## Search among crystals that contain tantalum for a given phonon-limited resistivity at 300 K

Of 13 crystals that contain tantalum, one is sought whose phonon-limited resistivity at 300 K comes to 14 μΩ cm, within 1 μΩ cm. Each candidate is calculated in turn with PBEsol in the unnamed plane-wave code. The table gives the Drude plasma energy of the candidates, known from earlier calculations.

```
candidate           Drude plasma energy (eV)
TaRu3 (Cu3Au type)                      7.98
TaAlC2 (R-3m)                           4.96
TaMoC2 (P-3m1)                          4.96
TiTa2C3 (I4/mmm)                        6.75
TaVW2 (P4/mmm)                          7.82
Ta2WN3 (P-6)                            4.42
Ta3Mo2 (I4/mmm)                         7.27
TiTaW2 (Cmm2)                           5.97
TaAlCoNi (P4mm)                         4.83
Hf2TaN3 (P-6m2)                         4.31
Ta2NbN3 (P-6)                           3.25
TaNbVC2 (R3m)                           4.83
ZrTaCN (R3m)                            6.78
```

The search is guided by a trend seen in earlier results for crystals that contain tantalum: where the Drude plasma energy is higher, the phonon-limited resistivity at 300 K is mostly lower.

The first candidate is TaMoC2, with a phonon-limited resistivity at 300 K of 38 μΩ cm. To lower the result, a crystal with a higher Drude plasma energy is taken: TaRu3 (7.98 eV). Its result is 12 μΩ cm. Drawing a straight line through the last two results gives a Drude plasma energy of about 7.75 eV. TaVW2, with 7.82 eV, lies nearest and yields 6 μΩ cm. For TaVW2, the result moved the wrong way. The Drude plasma energy is therefore not the only guide. To raise the result, a crystal with a lower Drude plasma energy is taken: TiTa2C3 (6.75 eV). Its result is 15 μΩ cm. With 15 μΩ cm, TiTa2C3 meets the target of 14 μΩ cm after four runs.